## Matching a required lattice parameter a across crystals of space group R-3m that contain selenium

To determine which of 11 crystals of space group R-3m that contain selenium has a lattice parameter a of 4.368 Å (tolerance 0.020 Å), successive PBE+D3 calculations were performed in CP2K, one candidate at a time. The mean atomic mass, which is already known for every candidate, is listed below.

| candidate | mean atomic mass (u) |
|---|---|
| In2Se3 | 93 |
| P2Se3 | 60 |
| Bi2Se2S | 122 |
| Ag2PSe | 81 |
| Cd2SeS | 84 |
| As2Se3 | 77 |
| Bi3Se4 | 135 |
| Ga2TeSe2 | 85 |
| Al2TeSe2 | 68 |
| Bi2Se3 | 131 |
| Ag2TeSe | 106 |

The selection relied on a trend seen in earlier results for crystals of space group R-3m that contain selenium, in which a higher mean atomic mass usually accompanies a larger lattice parameter a.

We began with Bi2Se3, for which the lattice parameter a was calculated to be 4.195 Å. With the result below the target, the search moved to Bi3Se4, whose mean atomic mass is higher at 135 u, and obtained 4.355 Å. As the value lies within the tolerance, this is the crystal sought, found after two runs.